At what biaxial strain in the (11-20) plane is the volume per atom of La2O3 (P-3m1) equal to 15.95 Å³, within 0.03 Å³? We settle this with LDA calculations in CP2K 2026.2. Calculations can be done at -2, -1, 0, +1 and +2 % and at no other settings.

Starting at 0 %, we obtain 15.81 Å³.
The current value is too low. From physics, stretching a crystal usually gives it more volume, so the search moves on to +2 %. The result is 16.13 Å³.
From a linear estimate, the target should lie near +0.9 %. The closest setting available is +1 %, giving 15.97 Å³.
That is within the tolerance, so the search ends here after three runs.